To settle which biaxial strain in the (0001) plane yields a volume per atom of 24.20 Å³ for SiGe5Sn2 (R3m), within 0.05 Å³, a series of PBEsol calculations was run in VASP. Because runs can only be performed at -3, -2, -1 and 0 %, the question comes down to choosing among these settings.

Starting at 0 %, the calculation returns 25.20 Å³.

So far the result is too high. Physics offers a guide here: stretching a crystal usually gives it more volume. Following that hint, the next run uses -2 % and yields 24.49 Å³.

Fitting a straight line to the last two points puts the target near -2.8 %. At -3 %, the nearest setting available, the result is 24.21 Å³.

That is within the tolerance, so the search ends there, after three runs.